In this exercise we ask at which biaxial strain in the (0001) plane the density of Al2O3 (R-3c) reaches 4.08 g/cm³, within 0.01 g/cm³. We answer the question with PBE calculations in VASP. You are limited to the settings -3.6, -2.4, -1.2 and 0 %, and no runs can be made at values in between.

A first run at 0 % gives a value of 3.87 g/cm³.

Our current result is too low, and we know that stretching a crystal usually lowers its density. This tells us which side of the range to search, and the next run, with -1.2 %, gives 3.94 g/cm³.

A linear estimate from the last two runs puts the target at roughly -3.6 %. The nearest setting available is -3.6 %, which gives 4.09 g/cm³.

That is close enough to the target of 4.08 g/cm³, and the search stops after three runs.